Using LDA in Quantum ESPRESSO 7.5, we look for the share of Rh replaced by In that brings the lattice parameter a of CuRhO2 (R-3m) to 5.4863 Å, with a tolerance of 0.0300 Å. The available settings are limited to 0, 33.3, 66.7 and 100 %.

Starting at 66.7 %, the result is 5.5354 Å. That is too high, and a single run doesn't tell us which way to go, so a second run is made at 100 %. It gives 5.6471 Å. We went in the wrong direction, so we turn around and calculate at 0 %. The result is 5.2720 Å. The results at 0 % and 66.7 % enclose the target, so 33.3 % comes next. It yields 5.3957 Å. The target of 5.4863 Å sits between the results for 33.3 % and 66.7 %, two neighbouring settings, but neither comes within the tolerance. The search therefore ends with no setting found. The closer result belongs to 66.7 % at 5.5354 Å, and a straight line between the two gives about 55 % as the point where the target would be met.